# Finding the strain along [100] under uniaxial stress that gives Cd3TeSeS (Cm) a wanted minimum direct gap

Here we search for the strain along [100] under uniaxial stress that gives Cd3TeSeS (Cm) a minimum direct gap of 0.820 eV, within 0.006 eV, using HSE06 in VASP. Before these calculations, the structures had been relaxed with a different method, PBE. Only the settings -0.5, 0, +0.5 and +1 % are available for runs.

The search begins at -0.5 %, which gives 0.859 eV. The first result, taken at an end of the range, was too high. That leaves settings on one side only, so we go on with 0 %, which yields 0.835 eV. Draw a straight line through the last two results: it hits the target near +0.31 %. The nearest setting we can use is +0.5 %, and it gives 0.807 eV. The target of 0.820 eV lies between the results for 0 % and +0.5 %, yet both miss the tolerance. We therefore report +0.5 %, the closer one, with 0.807 eV. Drawing a line between the two results, we would reach the target near +0.27 %.